## Crystals that contain titanium: screening by Young's modulus

Among 11 crystals that contain titanium, one is sought whose Young's modulus equals 103 GPa to within 10 GPa. Candidates are calculated in turn with PET-OMat-S, using UPET 0.3.1.

Previous calculations have established the formation energy of all candidates. The values are collected in the table that follows.

<table>
<tr><th>candidate</th><th>structure</th><th>formation energy (eV/atom)</th></tr>
<tr><td>Ti2Pt2SiGe</td><td>P-4m2</td><td>−0.914</td></tr>
<tr><td>TiAl2Ag</td><td>R3m</td><td>−0.070</td></tr>
<tr><td>TiAlC2</td><td>R-3m</td><td>−0.106</td></tr>
<tr><td>Hf5TiN6</td><td>P2/m</td><td>−1.796</td></tr>
<tr><td>TiTaN</td><td>Cmmm</td><td>−1.116</td></tr>
<tr><td>TiVSi2</td><td>Pmmm</td><td>−0.415</td></tr>
<tr><td>HfTiTa2Nb2C6</td><td>P3m1</td><td>−0.731</td></tr>
<tr><td>Ti2GaRh</td><td>Pmmm</td><td>−0.592</td></tr>
<tr><td>Hf3TiN2</td><td>Cc</td><td>−1.289</td></tr>
<tr><td>Ti2Al12WMo</td><td>P4/mmm</td><td>−0.314</td></tr>
<tr><td>ZrHfTi3MoN6</td><td>Cm</td><td>−1.528</td></tr>
</table>

For crystals that contain titanium, previous results indicate that the Young's modulus is mostly lower where the formation energy is higher. The choice of the next candidate is based on this trend.

The first candidate is Hf5TiN6, for which the Young's modulus comes out as 353 GPa.

The value lies above the target. The search therefore turns to TiVSi2, whose formation energy of −0.415 eV/atom is higher, and obtains 161 GPa.

This is too high, so a crystal with a higher formation energy is taken next: TiAlC2, whose formation energy is −0.106 eV/atom. It gives 237 GPa.

This runs counter to the guiding tendency: TiAlC2 is further from the target than before. The formation energy accounts for the result only in part, and the search continues. As the result exceeds the target, the next candidate should have a higher formation energy. TiAl2Ag, with −0.070 eV/atom, gives 96 GPa.

Since this result is within the tolerance, the crystal in question is the one looked for.